### Biaxial strain in the (100) plane and the effective hole mass of MgB2H8 (P4_2nm)

The aim is to find the biaxial strain in the (100) plane at which the effective hole mass of MgB2H8 (P4_2nm) reaches 1.963 mₑ, within 0.004 mₑ. This is determined by calculations with optB86b-vdW in VASP. These calculations used structures relaxed in advance with r2SCAN. No settings other than -0.5, 0, +0.5 and +1 % are accessible to calculation.

Starting at −0.5 %, the calculation gives 2.019 mₑ. At the limit of the range the value obtained was higher than required. The search therefore moves inward to 0 %, for which the calculation gives 1.961 mₑ.

As this is within the tolerance of the target value, no further runs were made. The search required two runs. Interpolation between the runs places exactly 1.963 mₑ at about −0.017 %.